Selecting from crystals of space group P4/mmm that contain oxygen by density

Search over 9 crystals of space group P4/mmm that contain oxygen for a density of 4.78 g/cm³, within 0.09 g/cm³. One MACE-MPA-0 calculation per candidate, run in MACE.

Already available for all candidates is the mean atomic mass:

```
candidate	mean atomic mass (u)
Ca2TiPbO6	43.1
NbPb2SbO6	72.5
Ba2NbCoO6	52.2
HfAl2GeO6	40.1
ZrTiGe2O6	38.0
CdCoO2	50.8
LaLu2YO6	67.4
CaSn2PbO6	58.1
Ba2TaAsO6	62.7
```

In earlier results for crystals of space group P4/mmm that contain oxygen, mean atomic mass and density mostly rise together: a higher mean atomic mass goes with a higher density. The next candidate is chosen on that basis.

Ca2TiPbO6 is calculated first and gives 5.31 g/cm³. The result is too high. Moving to a lower mean atomic mass, ZrTiGe2O6 at 38.0 u gives 4.73 g/cm³. This crystal matches the target within the tolerance, which ends the search after two runs.